At which shear strain between [110] and [001] does the minimum direct gap of Sr2TiO4 (I4/mmm) come to 2.56 eV, within 0.01 eV? This question is addressed by LDA+U calculations performed with SIESTA 5.4.2. All structures had been optimised with HSE06 before the present calculations. No settings other than 0, +1.5, +3 and +4.5 % were included in the calculations.

At 0 %, the first run returns 2.59 eV.

The starting setting lay at the end of the available range and produced a value that was too high. Only settings on one side are thus admissible, and +1.5 %, tested next, gives 2.56 eV.

The result agrees with 2.56 eV to within the tolerance, so the search ends here, after two runs in total.